### Finding the thickness of a film with (11-20) faces that gives ZnCdTe2 (P3m1) a chosen ionisation energy

For ZnCdTe2 (P3m1), we look for the thickness of a film with (11-20) faces that brings the ionisation energy to 5.44 eV, allowing a tolerance of 0.01 eV. Each run is an LDA calculation in SIESTA. We take the crystal structures as relaxed earlier with r2SCAN. We are restricted here to a fixed set of settings, namely 6.6, 8.8, 11 and 13.3 Å.

At 6.6 Å, the first calculation yields 5.68 eV. Too high at the first, end-of-range setting. That leaves settings on one side only. The next, 8.8 Å, gives 5.60 eV. Since the last step went the right way without going far enough, we take 11 Å, further along. It yields 5.49 eV. The direction was right, but the target is not yet reached. Going on to 13.3 Å, we obtain 5.44 eV. With this, the target of 5.44 eV is met within the tolerance, and we stop.